For SiC (zinc blende), I look for the uniaxial strain along z at which the volume per atom comes to 10.58 Å³, within 0.02 Å³, using r2SCAN in the unnamed plane-wave code. Keep in mind that the setup allows 0, +0.5, +1, +1.5, +2, +2.5 and +3 % and nothing else.

Starting at 0 %, I get a value of 10.33 Å³. The value so far is too low. Since stretching a crystal usually gives it more volume, I move to +1 %, which gives 10.44 Å³. Going by a straight line through the last two points, the target lies at about +2.27 %. So I take +2.5 %, the nearest setting, which gives 10.59 Å³. That result is close enough to 10.58 Å³, and the search ends after three runs.